We have 12 crystals of the NiAs type. We want one whose maximum zone-centre phonon frequency without LO shift is 187.4 cm⁻¹, give or take 20.0 cm⁻¹. Candidates are calculated one by one with PBEsol in GPAW 26.7.0.

From earlier calculations we have the volume per atom of all candidates. The table lists them.

```
candidate  volume per atom (Å³)
CoSe                      13.99
FeAs                      13.62
FeP                       11.67
VN                         8.49
TiAs                      17.11
RhSn                      18.82
NiTe                      17.59
CoB                        8.00
FeSb                      16.73
MoN                        9.76
IrSn                      19.11
TaN                       10.62
```

Among crystals of the NiAs type, a larger volume per atom mostly goes with a lower maximum zone-centre phonon frequency without LO shift. We use this to choose the next candidate.

First up is RhSn, with a result of 208.7 cm⁻¹. The result is above the target. We move to IrSn, with a larger volume per atom of 19.11 Å³. Its result is 177.4 cm⁻¹. The search ends here. This crystal is the one.